**Zr2ZnInNi (Cmmm): the pressure that gives a wanted volume per atom**

At which pressure does the volume per atom of Zr2ZnInNi (Cmmm) reach 18.1 Å³, within 0.1 Å³? Calculations with PBE in VASP 6.6.1 answer this. No setting other than 0, 2.5, 5 and 10 GPa can be run.

A first calculation at 0 GPa yields 18.4 Å³. With the value too high and given that pressure lowers the volume per atom, the search continues at 5 GPa: 17.7 Å³. A linear estimate from the last two runs puts the target at about 2.1 GPa, so we run the closest setting, 2.5 GPa, and get 18.1 Å³. The target, 18.1 Å³, is met within tolerance, and the search ends.